Selecting from crystals that contain germanium by band gap

Using VASP 6.6.1 with HSE06, we calculate the band gap of 11 crystals that contain germanium, one at a time, until one reaches 3.503 eV within 0.200 eV. Structural relaxation was done separately, with PBEsol. We list the known mean atomic mass for each candidate here.

```
candidate,structure,mean atomic mass (u)
Si6GeSnO16,C2/m,25.7
Ge2Sb2Te5,P-1,114.1
Si7Ge,P3m1,33.7
Zn2Cu4SiGeS8,C2,46.4
ZnCu2GeS4,I-4,49.2
Si5GeN8,Cc,23.2
Mg4GeBr4,P-43m,54.4
HfGe3O8,Amm2,43.7
TiMnRhGe,F-43m,69.6
Ge2N2O,Cmc2_1,37.9
ZrHfTiGeO8,P2,43.2
```

Earlier results for crystals that contain germanium show that those with a higher mean atomic mass mostly have a smaller band gap, which guides our choice among them. Starting with Si6GeSnO16, we obtain a band gap of 5.472 eV. To bring the value down, the search moves to a higher mean atomic mass and takes Zn2Cu4SiGeS8 (46.4 u), which gives 2.148 eV. A straight line through the last two results puts the target at a mean atomic mass of about 38.0 u. The closest remaining candidate is Ge2N2O (37.9 u), which gives 4.375 eV. Fitting a straight line to the last two results gives a mean atomic mass near 41.2 u. Running ZrHfTiGeO8, at 43.2 u, yields 4.742 eV. For ZrHfTiGeO8, the value went the wrong way despite its mean atomic mass, which shows that other factors matter too. The search goes on. To bring the value down, the search moves to a higher mean atomic mass and takes HfGe3O8 (43.7 u), which gives 3.522 eV. The search ends here, since this crystal is the one that matches 3.503 eV.